Picking a crystal by its ionisation energy from films with (11-20) faces

Here the search runs over crystals, not settings: 13 films with (11-20) faces, each calculated in turn with HSE06 in the unnamed plane-wave code, until one has an ionisation energy of 5.793 eV within 0.100 eV. All structures had first been relaxed with a separate method, PBE. We start from the band gap values of the candidates, which come from earlier calculations:

| candidate | crystal structure | film | band gap (eV) |
|---|---|---|---|
| Sn4PbTe2S3(11-20) | R3m | 8.6 Å | 1.417 |
| Al5P3N2(11-20) | R3m | 3.6 Å | 2.790 |
| MgSnO3(11-20) | R-3 | 10.7 Å | 2.779 |
| KSbO3(11-20) | R-3 | 11.0 Å | 3.905 |
| HgZnTe2(11-20) | R3m | 11.3 Å | 1.526 |
| ZnSe(11-20) | – | 8 Å, Se at the surface | 3.099 |
| In4CdAs4S(11-20) | R3m | 6.5 Å | 1.245 |
| ScAlMgO4(11-20) | R3m | 4.9 Å | 4.700 |
| Al3GaInAs5(11-20) | R3m | 6.2 Å | 0.931 |
| Al2Ga3AsP4(11-20) | R3m | 7.9 Å | 1.956 |
| CuScO2(11-20) | P6_3/mmc | 6.5 Å | 3.465 |
| KBrO3(11-20) | R3m | 18.1 Å | 5.582 |
| AlInO3(11-20) | R3c | 10.4 Å | 3.206 |

Among films with (11-20) faces, a larger band gap mostly goes with a higher ionisation energy, according to earlier results. This helps us choose.

First comes AlInO3(11-20): 7.585 eV. Since the value is too high, the next candidate has a smaller band gap: In4CdAs4S(11-20) with 1.245 eV, giving 5.400 eV. A linear estimate from the last two results points to a band gap near 1.598 eV. The closest remaining candidate is HgZnTe2(11-20), at 1.526 eV, which gives 5.527 eV. The last two results give a linear estimate of about 2.115 eV for the band gap. Of the remaining crystals, Al2Ga3AsP4(11-20), at 1.956 eV, is nearest, and it gives 5.913 eV. The search ends here without a match. From the results so far and the search rule, the crystal we want should have a band gap between 1.526 eV and 1.956 eV, but none of the untried candidates falls in that range. The closest result was that of Al2Ga3AsP4(11-20), at 5.913 eV.